**Matching a wanted minimum direct gap among crystals that contain sodium**

This section looks for one among 14 crystals that contain sodium with a minimum direct gap of 1.63 eV, within 0.10 eV. Candidates are calculated one at a time with r2SCAN+D3(BJ) in VASP. All structures had first been relaxed with r2SCAN.

The table lists each candidate with its mean atomic mass, which is already known.

| candidate | structure | mean atomic mass (u) |
|---|---|---|
| Na3BrCl2 | I4/mmm | 36.63 |
| NaAsNF | R3m | 32.73 |
| Na2La2Si3O10 | I4/mmm | 33.41 |
| NaBiS2 | Fdd2 | 74.02 |
| NaAsBrN | R3m | 47.96 |
| NaH | rock salt | 12.00 |
| NaAsNCl | R3m | 36.84 |
| Na4SnO3 | Cc | 32.33 |
| NaBiS2 | I4_1/amd | 74.02 |
| NaBiS2 | R-3m | 74.02 |
| K5NaSe3 | P-62m | 50.60 |
| CsNaGe2Br6 | Pm | 78.06 |
| NaHO | P2_1/m | 13.33 |
| K5NaS3 | P-62m | 34.96 |

Earlier results for crystals that contain sodium show that those with a higher mean atomic mass mostly have a smaller minimum direct gap. This guides the choice. The first calculation is for NaAsNCl. Its minimum direct gap is 2.05 eV. The result is too high. The next candidate is NaAsBrN, with a higher mean atomic mass of 47.96 u. It gives 1.74 eV. A linear estimate from the last two results places the target near a mean atomic mass of 51.91 u. The closest remaining candidate is K5NaSe3 (50.60 u). It gives 1.64 eV. That matches the target. No further crystal needs to be checked.